# Which of the crystals of three elements has the wanted refractive index

Which crystal, of 15 crystals of three elements, reaches a refractive index of 2.26, within 0.04? Candidates are calculated singly with r2SCAN+D3(BJ)-ATM in the unnamed plane-wave code. From earlier calculations, the band gap is known for every candidate:

| candidate | structure | band gap (eV) |
|---|---|---|
| Si3GeO8 | P1 | 5.78 |
| HfZnO3 | R-3 | 4.64 |
| Al3AsP2 | Imm2 | 1.79 |
| LaBr2Cl | Pm | 3.74 |
| LiTaO3 | R3c | 4.39 |
| YAlO3 | R-3c | 5.68 |
| La2Si2O7 | P2_1/m | 5.52 |
| ZnSnO3 | R3c | 2.05 |
| B2AsP | P-4m2 | 1.28 |
| MgZn3S4 | P3m1 | 2.93 |
| Ba3Ta2O8 | R-3m | 5.25 |
| Au2BrCl | I4_1md | 2.06 |
| Li4AsH | I4_1/a | 1.33 |
| MgZnO2 | R3m | 2.24 |
| AgGaS2 | I-42d | 1.61 |

Earlier results for crystals of three elements show that those with a larger band gap mostly have a lower refractive index. This guides the choice of candidate.

LaBr2Cl comes first. Its refractive index is 2.00. Too low. Next comes MgZn3S4, with a smaller band gap of 2.93 eV. Result: 2.23. This is the crystal that was looked for, so the search ends.